Screening crystals of three elements by heat capacity at 300 K

Among 8 crystals of three elements, I search for a heat capacity at 300 K of 22.6 J/(K·mol of atoms) within 0.2 J/(K·mol of atoms), using PET-OMAD-S in UPET for one candidate after another. For each candidate, the mean nearest-neighbour distance is available from earlier calculations:

\begin{tabular}{lrr}
\hline
candidate & structure & mean nearest-neighbour distance (Å) \\
\hline
ScInO3 & P6\_3/mmc & 2.08 \\
MgPdSb & half-Heusler & 2.71 \\
SiGeO4 & I4\_1md & 1.79 \\
ZnCdSe2 & Cm & 2.49 \\
Cu6AuPt & Fm-3m & 2.61 \\
ZnCdTe2 & P-4m2 & 2.69 \\
SrPd2Si2 & I4/mmm & 2.62 \\
MgCdSe2 & R3m & 2.59 \\
\hline
\end{tabular}

Earlier results for crystals of three elements show that those with a larger mean nearest-neighbour distance mostly have a higher heat capacity at 300 K. I used this to choose among the candidates.

ZnCdTe2 comes first, and its heat capacity at 300 K is 24.3 J/(K·mol of atoms). Since the value is above the target, I choose ZnCdSe2, whose mean nearest-neighbour distance is smaller at 2.49 Å. Its result is 24.0 J/(K·mol of atoms). The result is too high. I move to a smaller mean nearest-neighbour distance and try ScInO3 (2.08 Å), which gives 19.8 J/(K·mol of atoms). The search ends here with no match. Judging by what I have computed and by the rule I followed, the mean nearest-neighbour distance should lie between 2.08 Å and 2.49 Å. Among the candidates I have not yet tried, none lies there. Of all the crystals I did compute, ZnCdSe2 came closest, with 24.0 J/(K·mol of atoms).